This section searches 10 crystals of space group Imm2 that contain selenium for a band gap of 0.53 eV within 0.08 eV, calculating one candidate after another with PBE in SIESTA 5.4.2. The table lists the mean nearest-neighbour distance of each candidate as obtained in earlier calculations.

```
candidate    mean nearest-neighbour distance (Å)
Zn5TeSe3S                                  2.472
Mg3Pb2SeS4                                 2.625
Mg5TeSe3S                                  2.606
SnPb4Te4Se                                 3.204
Cd5SeS4                                    2.581
Hg5TeSe3S                                  2.673
Cd5TeSe3S                                  2.663
Mg3TeSeS                                   2.602
Sc2GeTe2Se2                                2.739
SrZrAu2Se4                                 2.705
```

Among crystals of space group Imm2 that contain selenium, a larger mean nearest-neighbour distance has in earlier results mostly gone with a smaller band gap. The choice of candidates follows this rule.

1. The first run, on Mg5TeSe3S, yields 1.89 eV.
2. Since the value lies above the target, SnPb4Te4Se is chosen for its larger mean nearest-neighbour distance of 3.204 Å. It yields 0.48 eV.

This crystal is the one sought, and the search ends after two runs.